For Ti4CN3 (Cmmm), we vary the biaxial strain in the (100) plane until the mean nearest-neighbour distance matches 2.118 Å to within 0.001 Å, calculated with PBE in Quantum ESPRESSO. Runs can be carried out only at -1, -0.5, 0, +0.5 and +1 %, with no intermediate settings.

The search begins at 0 %, with a result of 2.125 Å. −0.5 % is chosen next because the value is too high and stretching a crystal usually moves its atoms apart. This run gives 2.118 Å. The result is close enough to the target of 2.118 Å, so no further runs are needed.